## Setting the volume per atom of Ga5As4P (Imm2) through the biaxial strain in the (001) plane

Take Ga5As4P (Imm2). We change its biaxial strain in the (001) plane until the volume per atom is 22.793 Å³, within 0.060 Å³. The calculations are PET-OMat-S, done in UPET 0.3.1. The catch is that runs exist for -1.5, 0, +1.5 and +3 % and for nothing in between.

We start at +3 %. The result is 23.947 Å³. Right now we are too high. From physics, stretching a crystal usually gives it more volume. So the next run should use 0 %. That run gives 23.191 Å³. The last two runs define a straight line. That line reaches the target around -1.6 %. So we go to -1.5 %, which gives 22.790 Å³. This is close enough to 22.793 Å³. We are done, after three runs.